The task is to find the pressure that gives Al2B3PN4 (Cm) a lattice parameter b of 2.836 Å within 0.001 Å. Each run is an LDA calculation in CP2K. Only 0, 1.5, 3, 4.5 and 6 GPa are available as settings for the runs.

The first run is at 0 GPa and gives 2.853 Å.

So far the value is too high. The next setting follows from the fact that pressure usually shortens the lattice parameters, which points to 1.5 GPa. Its result is 2.847 Å.

From the last two runs, a linear estimate lands at about 4.2 GPa. At 4.5 GPa, the closest setting available, the result is 2.836 Å.

With this result inside the tolerance, the search is complete after three runs.